Calculations with PBEsol in VASP are made one candidate at a time to find which of 12 crystals of space group Cm that contain nitrogen has a formation energy of -0.380 eV/atom, within 0.050 eV/atom.

For each candidate, the volume per atom from previous calculations is given in the table below.

| candidate | volume per atom (Å³) |
|---|---|
| GePbN2O | 16.4 |
| ZrPt2GeN4 | 13.4 |
| ScAl3B2N6 | 10.1 |
| AlGa2InP3N | 18.7 |
| Sc2AlGaN4 | 10.1 |
| AlGa2As2N | 18.2 |
| Al2Ga3N5 | 11.0 |
| ScIn3N4 | 15.2 |
| Y3Ga3In2N8 | 12.2 |
| Ga5InSb3N3 | 19.6 |
| Al4PN3 | 12.6 |
| ZrHfTi4N6 | 10.2 |

Earlier results for crystals of space group Cm that contain nitrogen show that a larger volume per atom mostly comes with a higher formation energy. This trend guides the choice of candidates.

For Ga5InSb3N3, the first candidate, the formation energy comes out as -0.062 eV/atom. The value lies above the target, so AlGa2As2N, whose volume per atom is smaller at 18.2 Å³, is calculated next. It gives -0.353 eV/atom. The search ends here, since this crystal meets the target within the tolerance.